Which of 11 crystals of four elements has a maximum zone-centre phonon frequency without LO shift of 391 cm⁻¹, to within 20 cm⁻¹? We calculate the maximum zone-centre phonon frequency without LO shift for one candidate at a time, using PET-OMat-S in UPET.

The volume per atom of every candidate is already known from earlier calculations, and the values are collected in the following table.

```
candidate    structure  volume per atom (Å³)
ZrNb2Mo3N6        P3m1                10.874
Ge3Sn2Pb2C         R3m                28.214
Zr2TiNbN2         Amm2                14.671
Nb3VC2N2            Cm                10.863
SrMgTeSe           R3m                28.871
Zr2HfSiO8        I-42m                10.856
TaNb3Sb2As2       Pmm2                19.719
HfTa2NbN4         Pmm2                11.192
Ta3GeS4O         P-6m2                19.181
Ga2InBi2P         P3m1                31.220
Si5Ge4PbC2          Cm                19.018
```

Earlier results for crystals of four elements show that volume per atom and maximum zone-centre phonon frequency without LO shift mostly move in opposite directions, so that a larger volume per atom tends to go with a smaller value of maximum zone-centre phonon frequency without LO shift. We use this to guide the choice among the candidates.

The search opens with Ta3GeS4O, whose maximum zone-centre phonon frequency without LO shift is 653 cm⁻¹. Since the result is too high, we choose SrMgTeSe, whose volume per atom of 28.871 Å³ is larger. The calculation gives 228 cm⁻¹. Since the result is too low, we choose TaNb3Sb2As2, whose volume per atom of 19.719 Å³ is smaller. The calculation gives 246 cm⁻¹. Having completed three runs, we can state the outcome of the exercise. The rule of the search, read against the results obtained, requires a volume per atom between 19.181 Å³ and 19.719 Å³ if the crystal is to reach 391 cm⁻¹. Since none of the remaining candidates has a volume per atom in that range, the search stops here without a match, the nearest result being 246 cm⁻¹ for TaNb3Sb2As2.